## MgZn2CdO4 (R3m): adjusting strain along [0001] under uniaxial stress to reach a chosen volume per atom

We look for the strain along [0001] under uniaxial stress that gives MgZn2CdO4 (R3m) a volume per atom of 13.47 Å³, to within 0.01 Å³, using MACE-MPA-0 in MACE 0.3.16. The only settings we can calculate are -2, -1, 0, +1 and +2 %.

We start at +2 % and get 13.52 Å³.

We know that stretching a crystal usually gives it more volume. With the value too high, the next setting is 0 %, and it returns 13.42 Å³.

Drawing a straight line through the last two points puts the target near +1.0 %. At +1 %, the nearest option, we obtain 13.47 Å³.

This is within the tolerance, so the search stops here.